### Identifying a crystal with the required effective electron mass among crystals that contain oxygen

The aim is to identify which of 11 crystals that contain oxygen has an effective electron mass of 0.241 mₑ, within 0.050 mₑ. The effective electron mass is calculated for one candidate at a time, using PBEsol in GPAW with local orbitals. Prior to these calculations, all structures were relaxed with PBE. Values of the minimum direct gap from earlier calculations are available for each candidate and are shown in the table below.

\begin{tabular}{lrr}
\hline
candidate & structure & minimum direct gap (eV) \\
\hline
ZnBe3O4 & Amm2 & 3.4 \\
Ge2CSO & Cc & 1.6 \\
AlIn3O6 & R3 & 1.5 \\
TiGe2SnO6 & R3m & 1.7 \\
ScIn3O6 & R3 & 2.0 \\
Li3PO4 & Pmn2\_1 & 5.9 \\
SiGeSn2O8 & Cmmm & 0.8 \\
BaCNClO & P2\_1/m & 5.2 \\
NbPO5 & P4/nmm & 3.2 \\
KAs4IO6 & P6/mmm & 2.7 \\
Zr2GeO6 & C222 & 4.6 \\
\hline
\end{tabular}

Previous calculations on crystals that contain oxygen show a tendency for the effective electron mass to be larger when the minimum direct gap is larger. This tendency informs the choice of the next candidate.

The first candidate is Zr2GeO6, whose effective electron mass comes out as 0.769 mₑ. The value lies above the target. The search therefore moves to KAs4IO6, whose minimum direct gap of 2.7 eV is smaller, and obtains 0.399 mₑ. A linear estimate from the two most recent results puts the target near a minimum direct gap of 1.9 eV. The nearest remaining candidate is ScIn3O6 (2.0 eV), which yields 0.249 mₑ. This crystal is therefore the one sought, and the search ends after three runs.